# Searching among crystals of space group Pmm2 that contain arsenic for a chosen maximum zone-centre phonon frequency without LO shift

Which of 11 crystals of space group Pmm2 that contain arsenic has a maximum zone-centre phonon frequency without LO shift of 361.2 cm⁻¹, within 5.0 cm⁻¹? We answer this by calculating candidates one by one with PBE in VASP.

The table below lists the bulk modulus of each candidate, taken from earlier calculations.

| candidate | bulk modulus (GPa) |
|---|---|
| CaCdAsI | 19 |
| GaTlAsP | 53 |
| CaMgAsBr | 24 |
| GaInAsP | 59 |
| InTlAsP | 47 |
| AlInAsP | 64 |
| Al4As3P | 71 |
| AlTlAsP | 56 |
| Al4SbAs3 | 62 |
| Ba2Li2AsP | 36 |
| AlBSbAs | 75 |

For crystals of space group Pmm2 that contain arsenic, a higher bulk modulus mostly goes with a higher maximum zone-centre phonon frequency without LO shift, as earlier results show. We use this to choose among the candidates. The search opens with CaCdAsI, whose maximum zone-centre phonon frequency without LO shift is 225.7 cm⁻¹. The result is too low. Following the rule of thumb, we pick InTlAsP, which has a higher bulk modulus of 47 GPa, and obtain 275.1 cm⁻¹. That falls short, so a crystal with a higher bulk modulus is next. For AlInAsP, with a bulk modulus of 64 GPa, we find 383.0 cm⁻¹. The last two results, taken along a straight line, point to a bulk modulus of about 61 GPa. Among those left, Al4SbAs3 with 62 GPa is nearest, and it gives 362.4 cm⁻¹. The result agrees with 361.2 cm⁻¹ within the tolerance, so this is the crystal that was sought.